Among 11 crystals that contain tin, the task is to find one with an extinction coefficient at 193 nm of 1.925, within 0.040. Candidates were run with r2SCAN in VASP, one by one.

Previous calculations already provide the band gap for all candidates. They are collected in the table.

| candidate | band gap (eV) |
|---|---|
| TiSnCl6 (Fm-3m) | 1.723 |
| Ca3SnO (Pm-3m) | 0.153 |
| Ba2SnO4 (I4/mmm) | 3.422 |
| Ca6SiSnO2 (P4/mmm) | 0.145 |
| Cu5Sn (R32) | 0.000 |
| Cu2HgSnSe4 (I-42m) | 0.000 |
| Mg4ZnSnO6 (P-3m1) | 0.484 |
| Ag3Au3Sn2 (Pmn2_1) | 0.000 |
| SrSnO3 (I4/mcm) | 2.489 |
| TiSnO3 (P4mm) | 1.222 |
| ZrGe2SnO6 (P4/mmm) | 1.669 |

Earlier data on crystals that contain tin point the way here. Those with a larger band gap mostly show a lower extinction coefficient at 193 nm.

Starting with TiSnO3, the calculated extinction coefficient at 193 nm is 1.571. Too low, so we looked for a smaller band gap. The choice is Mg4ZnSnO6, whose band gap is 0.484 eV, and the result is 0.591. Contrary to the rule of thumb, Mg4ZnSnO6 took the value further from the target. The band gap is evidently not the only factor, so the search carries on. Since the value is too low, the next candidate should have a smaller band gap. That is Cu5Sn, at 0.000 eV, and it yields 1.903. That matches the target of 1.925, and the search ends with this crystal.